Problem: find the thickness of a film with (11-20) faces for which the calculated electron affinity of MgTe (wurtzite) lies within 0.001 eV of 3.239 eV. Method: PBE, in VASP 6.6.1. Only the following settings are available for runs: 6.9, 9.2, 11.5 and 13.8 Å.

A first calculation at 13.8 Å yields 3.296 eV. The result at the extreme setting exceeds the target, which leaves settings on a single side. Of these, 11.5 Å is the next to run, and it returns 3.242 eV. The last step went the right way but not far enough, so we go further, to 6.9 Å. This gives 3.128 eV. Since the target falls between the values at 6.9 Å and 11.5 Å, the next run is at 9.2 Å, in between. The result is 3.239 eV. We have reached the target of 3.239 eV within the tolerance, which ends the search.